The aim is to find the biaxial strain in the (001) plane at which GdVO4 (I4_1/amd) has a density of 5.18 g/cm³, within 0.02 g/cm³. The runs were made with PBE in VASP. Only the settings -2, -1, 0, +1 and +2 % are available for runs.

The search starts at 0 %, with a result of 5.35 g/cm³.

It is known that stretching a crystal usually lowers its density. As the value obtained so far is too high, the search moves to +2 %, and the result there is 5.19 g/cm³.

The result lies within the tolerance, and the search stops here.